Among 11 crystals of space group C2/m, one was sought with a density of 7.9 g/cm³, within 0.3 g/cm³. The MACE-MPA-0 calculations, run in MACE, took one candidate at a time. The known mean atomic mass of the candidates is shown in the following table.

| candidate | mean atomic mass (u) |
|---|---|
| Al3Cu2AgO6 | 34.3 |
| Ni5Si3Ge2 | 52.3 |
| Pt5Si3Ge2 | 120.5 |
| ZnPb5Te6 | 155.6 |
| TiC3O8 | 17.7 |
| YScAlN3 | 33.8 |
| KZr2BiO6 | 52.7 |
| TiTaMo2 | 105.2 |
| La2AlGaO6 | 47.1 |
| Hf2TaC3 | 95.7 |
| Pd5Si3Ge2 | 76.2 |

Earlier results for crystals of space group C2/m showed that those with a higher mean atomic mass mostly had a higher density, and this guided the choice.

First came KZr2BiO6, and its density turned out to be 4.6 g/cm³. The value was too low, pointing to a higher mean atomic mass. The next candidate, Hf2TaC3 with 95.7 u, gave 13.2 g/cm³. Joining the last two results with a straight line suggested a mean atomic mass near 69.2 u. Pd5Si3Ge2, at 76.2 u, was the nearest remaining choice and gave 7.9 g/cm³. That was close enough to 7.9 g/cm³, so this crystal was the one the search had been looking for. It took three runs.